### Crystals of space group F-43m screened by volume per atom

Goal: a volume per atom of 9.5 Å³, with a tolerance of 0.5 Å³. Candidates: 11 crystals of space group F-43m. Method: PBEsol in VASP, one crystal per run.

Candidates with their known mean atomic mass:

| candidate | mean atomic mass (u) |
|---|---|
| SrTaSbO6 | 54 |
| PtTeS | 118 |
| Li2AgSb | 61 |
| SrFeSnBiO6 | 57 |
| ErNbMo4 | 107 |
| Si5PbN8 | 33 |
| BaSrFeCuO6 | 44 |
| Co5CuS8 | 44 |
| MnAgPtGe | 108 |
| MgZrAlRu | 61 |
| CaMgSc4Se8 | 63 |

In earlier results on crystals of space group F-43m, mean atomic masses and volumes per atom mostly rise together: a higher mean atomic mass, a larger volume per atom. That guides the choice.

To begin, SrFeSnBiO6 was calculated. It gives 13.3 Å³. Too high. A crystal with a lower mean atomic mass comes next: BaSrFeCuO6, at 44 u. It gives 11.6 Å³. Above target, so Si5PbN8 is chosen for its lower mean atomic mass of 33 u. It yields 9.3 Å³. That matches 9.5 Å³ within the tolerance, so this is the crystal.